The task is to find which of 12 films that contain gallium has a band gap of 1.8 eV, to within 0.1 eV. We work through the candidates one by one. The calculations use PBEsol in VASP.

We already have the mean nearest-neighbour distance for each candidate from earlier calculations. Here they are.

```
candidate           crystal structure                   film  mean nearest-neighbour distance (Å)
Al3Ga2AsP4(010)                    Cm                  5.8 Å                                2.351
GaSb(110)                 zinc blende                  8.6 Å                                2.639
MgGaNi2(110)                  Heusler                  8.3 Å                                2.486
Al2Ga3AsP4(010)                    Cm                  7.8 Å                                2.343
Sc3Ga2N5(110)                  I4/mmm                  4.4 Å                                2.096
Al2GaN3(100)                   Cmc2_1                  4.7 Å                                1.833
Al2GaInP4(11-20)                 P3m1                  7.8 Å                                2.350
Ga2In2AsP2N(11-20)                  –  8 Å, N at the surface                                2.193
GaNi3(111)                 Cu3Au type                  4.1 Å                                2.420
GaInN2(100)                    Pmn2_1                  6.7 Å                                1.937
AlGa2As2N(100)                   Imm2                  5.6 Å                                2.175
Ga2PN(11-20)                     P3m1                  3.5 Å                                1.941
```

I used a trend from earlier results for films that contain gallium. In these, a larger mean nearest-neighbour distance mostly comes with a smaller band gap.

The first candidate is Al3Ga2AsP4(010). Its band gap comes out as 0.3 eV.

That value is too low. We move to a smaller mean nearest-neighbour distance and take Al2GaN3(100), whose mean nearest-neighbour distance is 1.833 Å. The result is 1.8 eV.

The value is close enough to 1.8 eV. This crystal is the answer.